At which pressure does the lattice parameter c of NbSi2C3 (P3m1) reach 16.0053 Å, within 0.0080 Å? Calculations with PBEsol in Quantum ESPRESSO answer this. The available runs use 0, 3, 6 and 9 GPa, and nothing lies in between.

At 0 GPa, the first calculation yields 16.0642 Å. At this point the value is too high. The next run uses 6 GPa, because pressure usually shortens the lattice parameters, and it gives 15.9486 Å. A straight line through the last two runs reaches the target at about 3.1 GPa. The nearest available setting is 3 GPa, and it gives 16.0051 Å. The search ends here, since the result matches 16.0053 Å within the tolerance.